In this example we ask which of 12 crystals of space group Pm has a formation energy of -0.141 eV/atom, within 0.030 eV/atom. The formation energy is calculated for one candidate at a time, using PBE+D3(BJ) in Quantum ESPRESSO.

Earlier calculations have already given the volume per atom of every candidate. These values are collected in the following table.

```json
[
  {"candidate": "Bi2Sb6Te10SeS", "volume per atom (Å³)": 30.63},
  {"candidate": "Bi4SeS3Cl4", "volume per atom (Å³)": 25.85},
  {"candidate": "In4Se3S", "volume per atom (Å³)": 28.43},
  {"candidate": "BiSb3Te6", "volume per atom (Å³)": 31.87},
  {"candidate": "AlInTeSe", "volume per atom (Å³)": 29.51},
  {"candidate": "Sb2AsPO8", "volume per atom (Å³)": 14.23},
  {"candidate": "Bi4S4ICl3", "volume per atom (Å³)": 26.53},
  {"candidate": "Ga4Se3S", "volume per atom (Å³)": 23.64},
  {"candidate": "Bi2Sb2Te3Se3", "volume per atom (Å³)": 29.86},
  {"candidate": "Al4Se3S", "volume per atom (Å³)": 23.76},
  {"candidate": "Sb2As2Te3Se3", "volume per atom (Å³)": 27.59},
  {"candidate": "GaInTeSe", "volume per atom (Å³)": 29.45}
]
```

It helps to know a trend seen in earlier results for crystals of space group Pm: a larger volume per atom usually comes with a higher formation energy. We rely on this trend when picking candidates.

1. Our starting candidate is Bi2Sb2Te3Se3, whose formation energy is found to be -0.246 eV/atom.
2. The result lies below the target. We therefore turn to Bi2Sb6Te10SeS, which has a larger volume per atom of 30.63 Å³, and obtain -0.184 eV/atom.
3. The result falls short of the target. Following the rule of thumb, we move to a larger volume per atom and calculate BiSb3Te6, whose volume per atom is 31.87 Å³. The result is -0.150 eV/atom.

With this result we have found the crystal we were looking for, and no further candidates need to be examined.